Finding the share of Te replaced by Se that gives MgTe (zinc blende) a chosen density

For MgTe (zinc blende), we look for the share of Te replaced by Se that gives a density of 3.488 g/cm³, to within 0.020 g/cm³. Each run is a PBE calculation in VASP 6.6.1. We can carry out runs at 0, 25, 50, 75 and 100 % and at no other settings.

The first run, at 25 %, gives 3.580 g/cm³. The value is too high, but from one run we cannot tell the direction. So we try 75 %, which gives 3.345 g/cm³. The last two points, joined by a straight line, reach the target at about 45 %. At 50 %, the nearest setting, the result is 3.475 g/cm³. This result lies within the tolerance, which completes the search.

For reference, every run from the steps above is collected in the following table, in the order in which it was made.

```
share replaced (%)  density (g/cm³)
25                            3.580
75                            3.345
50                            3.475
```